Calculations with PBE in the unnamed plane-wave code are used to determine the strain along [110] under uniaxial stress at which FeNi6Pt (P4/mmm) reaches a density of 10.682 g/cm³, allowing a deviation of 0.006 g/cm³. Calculations are available only at 0, +1, +2 and +3 %, so the answer can be given only in terms of these settings.

At 0 %, the initial run produces 10.726 g/cm³. The present value is too high. Given that stretching a crystal usually lowers its density, the appropriate step is towards +1 %, and the run at that setting returned 10.682 g/cm³. Since this agrees with the target of 10.682 g/cm³ within the tolerance, no further runs are needed.